### Finding the pressure at which LaYO3 (P3m1) reaches a chosen volume per atom

Using VASP 6.6.1 with PBEsol, several runs were made to find the pressure at which LaYO3 (P3m1) has a volume per atom of 14.32 Å³, allowing a difference of 0.03 Å³. No settings other than 0, 1.5, 3 and 6 GPa can be used in the calculations.

A first run is made at 1.5 GPa, and it gives 14.46 Å³. At this stage the value is too high. Since pressure lowers the volume per atom, the search moved to 6 GPa, and the calculation there gave 14.01 Å³. From the last two runs, a straight line would reach the target near 2.9 GPa. Since the nearest available setting is 3 GPa, the next run uses it and gives 14.30 Å³. The result is within the tolerance, so the search is complete after three runs.